Dependence of the in-plane stress of Ga7InTe3Se5 (P3m1) on biaxial strain in the (0001) plane

Sought: the biaxial strain in the (0001) plane that gives Ga7InTe3Se5 (P3m1) an in-plane stress of -3.5 GPa ± 0.3 GPa. Method: HSE06+D3. Program: VASP. Calculations are available only at -3, -1.5, +1.5 and +3 %.

The search begins at +3 % with a result of 2.6 GPa. It is known that more stretching needs more tensile stress. As the value so far is too high, the search continued with -1.5 %. The result was -1.6 GPa. By a linear estimate from the two latest runs, the target lies at about -3.5 %. The run is made at -3 %, the nearest possible setting, and gives -3.5 GPa. This satisfies the tolerance for the target value -3.5 GPa, and the search ends after three runs.